Calculations with FLEUR at the PBE level are used to find the biaxial strain in the (001) plane at which Ti2N (I4_1/amd) has a density of states near the Fermi level of 0.51 states/eV per atom ± 0.01 states/eV per atom. No runs are provided outside the set -3, -1.5, 0, +1.5 and +3 %.

Starting value: 0.48 states/eV per atom at +1.5 %. Too low. To find the direction, the next run is made at −1.5 %, giving 0.41 states/eV per atom. From the last two points, a straight line predicts the target at about +2.8 %. Running at +3 %, the nearest available value, gives 0.53 states/eV per atom. The target 0.51 states/eV per atom is bracketed but not met. The results for +1.5 % and +3 %, two neighbouring settings, both miss the tolerance. +3 % is the closer of the two, with 0.53 states/eV per atom. A linear fit through both results meets 0.51 states/eV per atom at about +2.4 %.